The aim is to find the biaxial strain in the (100) plane at which the strain normal to the plane of GaInSbAs (Pmm2) reaches 1.85 %, within 0.20 %. This is determined by calculations with PET-MAD-S 1.6 in UPET. Calculations can be carried out only at the following settings: -2.4, -1.2, +1.2 and +2.4 %.

At +1.2 %, the first run yields −0.80 %. At this stage the result was too low. It is known that a crystal that is stretched in a plane usually gets thinner across it. Accordingly, the search moved to −1.2 %, where the calculated value was 0.85 %. A linear estimate from the last two runs places the target near −2.7 %. The closest available setting is −2.4 %, which gives 1.78 %. As this is within the tolerance of the target value, no further runs were made. The search required three runs.

The following table gives all runs in order of execution.

```
strain (%)	normal strain (%)
1.2	-0.80
-1.2	0.85
-2.4	1.78
```